We looked for the thickness of a film with (110) faces at which CdS (zinc blende) has a minimum direct gap of 2.109 eV, to within 0.040 eV, using PBE in Quantum ESPRESSO. Only the settings 4.2, 8.4, 12.6 and 16.8 Å were available for the runs.

The first run, at 16.8 Å, gave 1.367 eV. After the first run at the end of the range gave too low a value, the only settings left were on one side of it. We ran 8.4 Å next. The result was 1.663 eV. The direction was right, but the step fell short. We went further, to 4.2 Å, and got 2.091 eV. The target was met at 4.2 Å with 2.091 eV.